# A target effective hole mass among crystals that contain lanthanum

The search covers 15 crystals that contain lanthanum for an effective hole mass of 1.09 mₑ, within 0.03 mₑ. Each candidate is run separately with LDA in CP2K 2026.2. The structures were relaxed beforehand with PBE, a different method.

The band gap of every candidate is known from earlier calculations and listed below.

| candidate | structure | band gap (eV) |
|---|---|---|
| LaY3B4O12 | R32 | 4.5 |
| CaLaTlMoO6 | F-43m | 1.5 |
| KLaZr2O6 | Amm2 | 3.1 |
| LaSc2AlO6 | R3 | 4.0 |
| NaLaZr2O6 | Amm2 | 3.3 |
| LaTlCdMoO6 | F-43m | 1.9 |
| LaYSc2O6 | P-3m1 | 3.1 |
| RbLaZr2O6 | Amm2 | 3.0 |
| La2O3 | Ia-3 | 3.4 |
| LaZnTlMoO6 | F-43m | 1.4 |
| LaYCdO4 | I4mm | 0.6 |
| La2MgO4 | I4/mmm | 2.3 |
| LaGaO3 | R-3c | 3.1 |
| CaLaAlO4 | I4mm | 2.9 |
| LaYZnO4 | I4mm | 0.5 |

The choice is guided by earlier results for crystals that contain lanthanum: a larger band gap has mostly come with a larger effective hole mass.

1. RbLaZr2O6 comes first. Its effective hole mass is 1.36 mₑ.
2. This is too high. The next candidate should have a smaller band gap. La2MgO4, at 2.3 eV, gives 1.91 mₑ.
3. The result for La2MgO4 moved away from the target, against the rule of thumb, so band gap is not all that counts. The search goes on. To come down, the next choice is LaYZnO4, whose band gap of 0.5 eV is smaller. It gives 0.69 mₑ.
4. A straight line through the last two results puts the target at a band gap of about 1.1 eV. Of those left, LaZnTlMoO6 comes nearest (1.4 eV) and gives 1.09 mₑ.

That matches the target of 1.09 mₑ, so this is the crystal sought, found after four runs.